The aim is an in-plane stress of 8.9 GPa for AlRu (CsCl type), within 1.0 GPa, by changing the biaxial strain in the (001) plane. Each setting was calculated with PBE, using CP2K. Keep in mind that we can only run the calculations at -3, -1.5, +1.5 and +3 %, so the answer has to be one of those settings.

I started at -1.5 %, which gives -5.1 GPa. The current result is too low, and more stretching needs more tensile stress. Putting those two together, the next setting to try was +1.5 %. It gave 4.7 GPa. A linear estimate from the last two runs suggests +2.8 %. I ran the nearest available setting, +3 %, and got 9.0 GPa. That is close enough to 8.9 GPa, so no further runs were needed.